## Selection among crystals with the rock-salt structure that contain sulfur by density

The question is which of 9 crystals with the rock-salt structure that contain sulfur has a density of 4.60 g/cm³, within 0.09 g/cm³. The density is calculated for one candidate at a time with PBE in VASP 6.6.1. The mean atomic mass of each candidate is already known and is listed in the following table.

| candidate | mean atomic mass (u) |
|---|---|
| AsS | 53.5 |
| CaS | 36.1 |
| GeS | 52.3 |
| YS | 60.5 |
| LuS | 103.5 |
| BaS | 84.7 |
| SrS | 59.8 |
| BeS | 20.5 |
| MgS | 28.2 |

For crystals with the rock-salt structure that contain sulfur, previous calculations indicate that the density is mostly higher where the mean atomic mass is higher. The candidates are selected on this basis.

1. LuS is calculated first and gives 8.84 g/cm³.
2. The result exceeds the target. The next candidate is therefore AsS, whose mean atomic mass is lower at 53.5 u. Its result is 4.61 g/cm³.

With this result the search among the crystals is complete, after two runs.